This search runs through 9 crystals of space group P3m1 to find a maximum zone-centre phonon frequency without LO shift of 798 cm⁻¹, allowing 20 cm⁻¹. Calculations with PET-OMat-S in UPET are done for one crystal at a time.

Values of the volume per atom from earlier calculations are given below for all candidates.

```
candidate    volume per atom (Å³)
Zn2Pb2SeS3                 27.881
NiCu3Pt                    13.729
ZnCdO2                     14.623
Cd5SnSe4S2                 29.869
Sc2AlInN4                  13.930
Zn3Hg3SeS5                 24.016
GaBiAsP                    28.579
Mg2Cd4Se3S3                26.969
VSnBC                      13.217
```

Previous results for crystals of space group P3m1 relate the two properties. Those with a larger volume per atom mostly have a lower maximum zone-centre phonon frequency without LO shift, and this directs the choice. NiCu3Pt is calculated first and gives a maximum zone-centre phonon frequency without LO shift of 273 cm⁻¹. The value lies below the target. Next comes VSnBC, which has a smaller volume per atom, namely 13.217 Å³, and gives 800 cm⁻¹. The result matches the target of 798 cm⁻¹ within the tolerance. This crystal is the one looked for.